Finding the biaxial strain in the (100) plane that gives Ti2TaPd3Ge3 (Amm2) a set mean nearest-neighbour distance

Using PBE in SIESTA, we searched for the biaxial strain in the (100) plane giving a mean nearest-neighbour distance of 2.593 Å for Ti2TaPd3Ge3 (Amm2), to within 0.002 Å. The search was limited to the settings for which runs were possible, namely -1.5, 0, +1.5 and +3 %.

We started at +3 %, which gave 2.605 Å. So far the value had been too high. As stretching a crystal usually moves its atoms apart, the search continued at 0 %, where the result was 2.580 Å. A straight line through the last two runs reached the target at about +1.6 %. The nearest available setting was +1.5 %, which gave 2.593 Å. The value was within the tolerance, which ended the search.